Dependence of the lattice parameter b of WMoS4 (single layer) on the share of S replaced by Se and choice of a working point

The aim of this experiment is to find the share of S replaced by Se at which WMoS4 (single layer) has a lattice parameter b of 5.4004 Å, with a tolerance of 0.0100 Å. The runs use LDA in GPAW. We can perform runs at 0, 12.5, 62.5, 75 and 100 %, but at no other settings.

Run 1 is made at 62.5 %. It gives 5.5286 Å.

The result exceeds the target. With only one run the direction is unclear, so 0 % is tried as a second point and gives 5.4037 Å. The deviation from the target is now within the tolerance. The search therefore ends after two runs.